Among 13 crystals of space group P-6m2, we looked for one with an elastic constant C33 of 135.7 GPa, allowing 20.0 GPa, and evaluated the candidates one by one with MACE-MPA-0 in MACE. The table below lists the mean nearest-neighbour distance of each candidate, as known from earlier calculations.

\begin{tabular}{lr}
\hline
candidate & mean nearest-neighbour distance (Å) \\
\hline
PtRu7 & 2.6505 \\
Ba2Zr2Te3Se3 & 2.9860 \\
PdPtRu2Si2 & 2.5081 \\
Nb4As2O & 2.3054 \\
CaMg4Mn & 2.9964 \\
Mn2TeSe & 2.7581 \\
WMo7N8 & 2.1593 \\
Mg3ZnSe4 & 2.5782 \\
InNi6Sn & 2.5559 \\
TaV2N3 & 2.1124 \\
NiPtRu6 & 2.6564 \\
Ni3SnBi & 2.5244 \\
GaSb2P3 & 2.5344 \\
\hline
\end{tabular}

Since crystals of space group P-6m2 with a larger mean nearest-neighbour distance have mostly shown a lower elastic constant C33 in earlier results, the candidates are chosen with this in mind. We started with Mg3ZnSe4, which gives 65.5 GPa. Since the result is too low, we chose PdPtRu2Si2, whose mean nearest-neighbour distance is smaller at 2.5081 Å, and obtained 369.8 GPa. A linear estimate from the last two results points to a mean nearest-neighbour distance of about 2.5620 Å. Among those left, InNi6Sn (2.5559 Å) is closest, with a result of 273.9 GPa. Taken together, the results so far and the rule guiding the search place the wanted crystal at a mean nearest-neighbour distance between 2.5559 Å and 2.5782 Å, but none of the remaining untried candidates falls in that range. The closest result was that of Mg3ZnSe4, at 65.5 GPa, so the search ends here after three runs without a match.